The band gap of Ga2O3 (C2/m) depends on the share of Ga replaced by Al. The setting at which it reaches 2.467 eV, within 0.100 eV, is located here by calculations with WC in SIESTA. It should be understood that results can be obtained solely at 0, 25, 50, 75 and 100 %.

Starting at 75 %, one obtains 3.623 eV. This is too high. Since a single run does not show in which direction to proceed, a second run is made at 50 %. It gives 3.106 eV. According to a straight line through the last two points, the target lies at about 19 %. Of the available settings, 25 % is nearest. It yields 2.427 eV. The deviation from the target is within the tolerance, and the search ends here.